The aim is to locate the strain along [001] under uniaxial stress for which the minimum direct gap of Cs2Au2I3Cl3 (Fmm2) comes to 1.093 eV within 0.007 eV, using HSE06@PBE in GPAW 26.7.0. The geometries used here come from an earlier relaxation with PBE. Only -1.2, 0, +1.2 and +2.4 % are available as settings for the runs.

Starting at 0 %, the calculation yields 1.069 eV. That is too low, and since a single run does not show which way to go, a second run was made at +2.4 %, giving 0.991 eV.

A straight line through the last two runs reaches the target at about -0.7 %. The nearest available setting is -1.2 %, which gives 1.106 eV. The search ends without a match. Between -1.2 % and 0 %, two adjacent settings, the result passes through 1.093 eV, but neither falls within the tolerance. The nearer of the two is -1.2 %, giving 1.106 eV, and a linear estimate places the target near -0.8 %.